We want the share of Ti replaced by Zr at which Ti2AlCu (Cmmm) has a lattice parameter c of 2.9390 Å, give or take 0.0040 Å. I used PBEsol in Quantum ESPRESSO 7.5 to find it. The settings available to me are 0, 6.25, 12.5 and 25 %, and nothing in between.

The first run, at 12.5 %, gives 2.8955 Å. The value is below the target. With a single run the direction is unclear, so I tried 0 %. That gives 2.8642 Å. Drawing a straight line through the last two points puts the target near 29.9 %. The nearest setting I can use is 25 %. It gives 2.9364 Å. That result meets the target within the tolerance. No further runs are needed.

For reference, this is the full list of runs in order.

```json
[
  {"share replaced (%)": 12.5, "c (Å)": 2.8955},
  {"share replaced (%)": 0, "c (Å)": 2.8642},
  {"share replaced (%)": 25, "c (Å)": 2.9364}
]
```